In this section I look for the pressure that brings the density of Mg2Si (Fm-3m) to 2.92 g/cm³, within 0.08 g/cm³, with calculations done in the unnamed code at the r2SCAN level. Only the settings -2, 0, 3, 7, 30, 50, 75 and 100 GPa were available for the runs.

The first run, at 7 GPa, gives 2.21 g/cm³. It is known that pressure raises the density. As the current value was too low, this pointed towards 50 GPa, and that run returned 2.98 g/cm³. Since this result lies within the tolerance, the search was complete after two runs.